At which biaxial strain in the (001) plane does the density of Mn2Fe2Co10NiPd (I4/mmm) come to 9.55 g/cm³, within 0.02 g/cm³? Calculations with PBEsol in GPAW answer this. Only the settings -2, -1, 0, +1 and +2 % are available for this search.

At 0 %, the first calculation gives 9.38 g/cm³. The value so far is too low. Since stretching a crystal usually lowers its density, the search moves to −1 %, which gives 9.47 g/cm³.

A straight line through the last two runs reaches the target at about −1.9 %. The nearest available setting is −2 %, and it gives 9.56 g/cm³. The value falls within the tolerance of the target, which ends the search.